# Matching a target minimum direct gap across crystals that contain bismuth

Which of 14 crystals that contain bismuth reaches a minimum direct gap of 0.898 eV, within 0.100 eV? We answer this with PBE in VASP 6.6.1, calculating one candidate at a time.

The following table lists the volume per atom for each candidate, taken from earlier calculations.

```
candidate,volume per atom (Å³)
AgBiSe2 (P3m1),32.54
ScAlGaBiO6 (R3),11.27
AuSn2BiO6 (Pmm2),14.46
Li3Bi (P6_3/mmc),21.13
Cs2BiPO4 (C2),23.99
YAl2BiO6 (I-42m),10.67
YbMg2BiSb (P3m1),29.34
CsLi6BiO6 (R-3m),11.56
SrCuBiS3 (Cmcm),23.08
KHf2BiO6 (Pmm2),14.38
Ca2TaBiO6 (Pmm2),17.12
Ba2BiSbO6 (C2/m),16.14
ScBiO3 (R3c),14.12
LiBeBi (P4/nmm),19.21
```

Earlier results for crystals that contain bismuth show that those with a larger volume per atom mostly have a smaller minimum direct gap. This guides the choice among the candidates.

The first candidate is Ba2BiSbO6, with a minimum direct gap of 2.568 eV.

Since the value is too high, we move to a larger volume per atom and calculate YbMg2BiSb (29.34 Å³), which yields 0.870 eV.

With this result inside the tolerance, the search is complete.